How the biaxial strain in the (0001) plane must be set to reach the wanted volume per atom in GaInS2 (P-6m2)

We seek the biaxial strain in the (0001) plane at which GaInS2 (P-6m2) has a volume per atom of 25.36 Å³ (tolerance 0.07 Å³). The volume per atom is calculated with r2SCAN+rVV10, using VASP 6.6.1. Only 0, +1.5, +3 and +4.5 % may be used as settings for the runs.

Run 1 at 0 %: 23.87 Å³.
So far the result is too low, and stretching a crystal usually gives it more volume. This points to +1.5 %, where we obtain 24.38 Å³.
Linearly, the target would lie at about +4.4 %. The closest setting available is +4.5 %. It gives 25.31 Å³.
This falls within the tolerance, which ends the search.